Finding the strain along [010] under uniaxial stress that gives Mg3Zn3Al4N8 (C2) the wanted minimum direct gap

Task: find the strain along [010] under uniaxial stress at which the minimum direct gap of Mg3Zn3Al4N8 (C2) reaches 3.496 eV, within 0.002 eV. Each trial is an HSE06@PBE calculation in GPAW 26.7.0. Before these calculations, the structures had been relaxed with another method, r2SCAN. You may choose from -3, -1.5, 0, +1.5 and +3 %, and no other settings are possible.

The first run, at 0 %, gives 3.428 eV. This is too low, and a single run does not show which way to go, so a second run is made at -1.5 %. It gives 3.496 eV. Since this is within the tolerance, no further runs are needed. In total the search took two runs.